The aim here is to find the share of Ni replaced by Pt at which ScNi5 (P6/mmm) has a bulk modulus of 190 GPa, within 1 GPa, using MACE-MPA-0 calculations in MACE. The permitted settings are fixed at 20, 60, 80 and 100 %, and no other values can be requested.

The first run, at 20 %, gives 166 GPa. With the first run at the limit of the range giving too low a value, the remaining settings all lie on one side of it. Of these, 80 % is taken next. The result is 181 GPa. Since the value has moved towards the target but not reached it, 100 % is tried next, with a result of 190 GPa. This meets the target of 190 GPa within the tolerance, which concludes the search.